Using SevenNet-l3i5 in SevenNet, we compute the longitudinal speed of sound of 12 crystals of space group C2/m one by one until a candidate reaches 4.31 km/s within 0.10 km/s.

For each candidate, the mean nearest-neighbour distance is known from earlier calculations, as the following table shows.

```
candidate  mean nearest-neighbour distance (Å)
CoRhIr2                                   2.65
ZnSiO3                                    1.78
Al5In                                     2.85
Mg4ZrGeO8                                 1.98
LaGaAu2O4                                 2.06
Na6ZnAl2                                  2.95
CoAu2Rh                                   2.70
ZnSnO3                                    2.01
Al4GeO8                                   1.81
Na6ZnAlSn                                 2.97
TaNbC2                                    2.24
ScInCu2O4                                 1.93
```

The choice of candidates follows a trend seen in earlier results for crystals of space group C2/m. In these, a larger mean nearest-neighbour distance usually comes with a lower longitudinal speed of sound.

The search begins with Na6ZnAlSn, which yields 3.07 km/s. Since the result is too low, the next candidate has a smaller mean nearest-neighbour distance. CoRhIr2 (2.65 Å) gives 5.14 km/s. From a straight line through the two most recent results, the target corresponds to a mean nearest-neighbour distance of about 2.78 Å. The closest remaining crystal is Al5In (2.85 Å), with a result of 4.27 km/s. The crystal thus meets the target of 4.31 km/s, and no further candidate is needed.